# Finding the biaxial strain in the (001) plane that gives YAlGa2N4 (Pm) a chosen band gap

The aim here is a band gap of 2.50 eV for YAlGa2N4 (Pm), to within 0.01 eV, by adjusting the biaxial strain in the (001) plane. Each trial is a calculation with HSE06@PBE in GPAW. The crystal structures used here had been relaxed beforehand with a different method, PBEsol. Only the following settings can be computed: -1.6, -0.8, 0, +0.8 and +1.6 %.

The first run, at 0 %, gives 2.53 eV. The value is above the target, but from one run we cannot yet tell which way the setting should change. A second run at -1.6 % gives 2.57 eV. Moving in that direction did not help, so we try +1.6 % on the opposite side and obtain 2.47 eV. A straight line through the last two runs reaches the target at about +0.64 %. The nearest available setting is +0.8 %, which gives 2.50 eV. The value now falls within the accepted range around the target, so the search is complete after four runs.